The question is at which biaxial strain in the (0001) plane the volume per atom of Nb2Cr2SiC3 (P3m1) reaches 11.219 Å³, within 0.010 Å³. I answer it with PET-OMat-S calculations in UPET. The available runs cover -1, -0.5, 0, +0.5 and +1 %, with nothing in between.

My first run is at 0 %. It gives 11.273 Å³. The value so far is too high. Since stretching a crystal usually gives it more volume, I move to -0.5 %, which gives 11.215 Å³.

That result is close enough to 11.219 Å³, and the search ends after two runs. Interpolating between the runs, exactly 11.219 Å³ would come at about -0.466 %.